The question here is which of the 8 films that contain bromine comes to a minimum direct gap of 2.532 eV, to within 0.090 eV. Calculations are done one candidate at a time, with LDA in VASP. Values of mean nearest-neighbour distance from earlier calculations are listed for every candidate below.

| candidate | crystal structure | film | mean nearest-neighbour distance (Å) |
|---|---|---|---|
| Li5Br2Cl3(11-20) | R-3m | 3.6 Å | 2.30 |
| Na4Br2O(001) | I4/mmm | 21.8 Å | 2.41 |
| Si3Br(0001) | – | 10 Å, H-capped, Br at the surface | 2.28 |
| RbBr(110) | CsCl type | 5.6 Å | 3.38 |
| MgSn2Br6(10-10) | P-31m | 6.1 Å | 2.67 |
| K2BrCl(10-10) | R-3m | 7.6 Å | 2.94 |
| CsPbBr3(010) | Pnma | 6.7 Å | 2.95 |
| BaSrCuBrO2(11-20) | R3m | 4.1 Å | 2.15 |

The choice was guided by earlier results for films that contain bromine: where the mean nearest-neighbour distance is larger, the minimum direct gap is mostly larger as well. BaSrCuBrO2(11-20) is calculated first and gives 1.560 eV. Too low. Moving to a larger mean nearest-neighbour distance, the search takes Na4Br2O(001), at 2.41 Å, which returns 2.116 eV. Taking the last two results as points on a straight line places the target at a mean nearest-neighbour distance near 2.60 Å. With 2.67 Å, MgSn2Br6(10-10) is the nearest remaining candidate. It gives 2.357 eV. On a linear estimate the target corresponds to a mean nearest-neighbour distance of about 2.86 Å. Among those left, K2BrCl(10-10) lies closest with 2.94 Å. Its result is 2.576 eV. This crystal meets the target within the tolerance, and the search finished after four runs.